We look for a crystal among 10 crystals of space group P4/nmm whose minimum optical phonon frequency is 95.4 cm⁻¹, to within 3.0 cm⁻¹. Candidates are calculated one by one with PBE in CP2K.

The following table lists the known mean atomic mass of each candidate.

| candidate | mean atomic mass (u) |
|---|---|
| LaPdBiSb | 144.0 |
| LaClO | 63.5 |
| CdPtPb | 171.6 |
| PdSi | 67.3 |
| PdIrGe | 123.8 |
| YClO | 46.8 |
| WSiAs | 95.6 |
| NbSiAs | 65.3 |
| ZrCoP2 | 53.0 |
| LaRuSi | 89.4 |

Among crystals of space group P4/nmm, a higher mean atomic mass has mostly gone with a lower minimum optical phonon frequency in earlier results. We use this to pick the next candidate.

The search begins with YClO, and the result is 103.2 cm⁻¹.

The result lies above the target, so the search moves to a higher mean atomic mass. ZrCoP2, at 53.0 u, gives 97.5 cm⁻¹.

The search therefore ends with this crystal.